## Which of the crystals of three elements has the effective hole mass we need

Which of these 10 crystals of three elements has an effective hole mass of 1.8 mₑ, to within 0.1 mₑ? We work through them one at a time with PW91 in GPAW. Keep in mind that the geometries were taken from a PBEsol relaxation done beforehand.

The table below lists the minimum direct gap of each candidate, taken from earlier calculations.

| candidate | minimum direct gap (eV) |
|---|---|
| GaAlN2 (Pmn2_1) | 3.0 |
| Li2CuI3 (P-3m1) | 1.7 |
| Si3GeO8 (P3) | 5.0 |
| PbTe2O6 (P2_1/c) | 1.9 |
| BaZrS3 (P3m1) | 1.5 |
| AlGa2N3 (Imm2) | 2.6 |
| AlGa2N3 (P3m1) | 2.5 |
| Si3GeO8 (C2) | 4.9 |
| Y5GaN6 (P-6m2) | 1.0 |
| Pb2SeS (P3m1) | 1.2 |

For crystals of three elements, earlier results show an effective hole mass that is mostly larger where the minimum direct gap is larger. We let this guide which candidate to try. Our first calculation is for Li2CuI3: 1.3 mₑ. Below target, so we go to AlGa2N3 (Imm2), whose minimum direct gap is larger at 2.6 eV. Result: 0.5 mₑ. With AlGa2N3 (Imm2) we went further from the target instead of closer. The minimum direct gap clearly does not decide everything, but we continue. To bring the value up we choose a larger minimum direct gap: Si3GeO8 (P3) has 5.0 eV and gives 1.8 mₑ. That meets the target of 1.8 mₑ within the tolerance, and the search stops here.